At which biaxial strain in the (001) plane does the volume per atom of Sr2RuSnO6 (I4/m) come to 13.49 Å³, within 0.04 Å³? We answer this with calculations using PBE in VASP. The settings available for the runs were -1.5, 0, +1.5 and +3 %, and no others.

At 0 %, the first calculation gives 13.20 Å³.

The value so far is too low. Since stretching a crystal usually gives it more volume, the next setting should lie on the side that corrects this, so we try +1.5 %, which gives 13.47 Å³. The result is within the tolerance, so the search is complete after two runs in total.